# Searching over biaxial strain in the (0001) plane for a target density in Al3AsP2 (P3m1)

The task is to find the biaxial strain in the (0001) plane at which Al3AsP2 (P3m1) has a density of 2.94 g/cm³. A result within 0.01 g/cm³ counts. We use PBEsol in VASP 6.6.1. Keep in mind that we cannot pick any setting we like. Runs exist for -2.4, -1.6, -0.8 and 0 % and nothing else.

We start at 0 %. The result is 2.84 g/cm³. So far the value is too low. Since stretching a crystal usually lowers its density, the search moves to -0.8 %. That run gives 2.87 g/cm³. A linear estimate gives about -2.67 %. We pick -2.4 %, the closest available setting. The run gives 2.94 g/cm³. This is within the tolerance, and the search ends. In total we made three runs.

The runs above are summarised below. Read the table from top to bottom to follow the order of work.

```
strain (%)  density (g/cm³)
0                      2.84
-0.8                   2.87
-2.4                   2.94
```